The task is to find the biaxial strain in the (0001) plane at which TiTaC2 (R-3m) has a volume per atom of 10.974 Å³, to within 0.040 Å³. The volume per atom is calculated with PET-OMat-S in UPET. Calculations can only be carried out at the following settings: -3, -1.5, 0, +1.5 and +3 %.

At +3 %, the first calculation gives 11.190 Å³. It is known that stretching a crystal usually gives it more volume. Since the value so far is too high, this points the search toward 0 %, and that setting gives 10.744 Å³. From a straight line through the two latest points, the target should be near +1.5 %. At +1.5 %, the nearest possible setting, we get 10.961 Å³. No more runs are needed, since this result is within the tolerance of the target.